This brief looks for the biaxial strain in the (0001) plane at which ZrNCl (R-3m) has a mean nearest-neighbour distance of 2.304 Å, to within 0.003 Å. The calculations use LDA and are run with CP2K. For reference, the available settings are -4.5, -3, -1.5 and 0 %, and no others.

At -4.5 %, the first calculation yields 2.247 Å. The value so far is too low. Since stretching a crystal usually moves its atoms apart, the next run moves to -1.5 %, which gives 2.286 Å. The last two points define a straight line that meets the target at about -0.1 %. At 0 %, the closest available setting, the value is 2.306 Å. This lies within the tolerance, so the search ends after three runs.